**Finding the pressure for a target lattice parameter b in CsO (Immm)**

This search concerns CsO (Immm) and its lattice parameter b. The target is 6.228 Å, with a tolerance of 0.010 Å. The setting to vary is the pressure, and the runs use PET-MAD-S 1.6 in UPET 0.3.1. Runs can be carried out at 0, 1, 2 and 4 GPa and at no other settings.

The first run is at 1 GPa. It gives 6.363 Å. At this point the value is too high. The relevant fact is that pressure usually shortens the lattice parameters. This points to 4 GPa as the next setting. The run gives 6.222 Å. This value is close enough to 6.228 Å. The search ends after two runs. By interpolation, the setting for exactly 6.228 Å is about 3.87 GPa.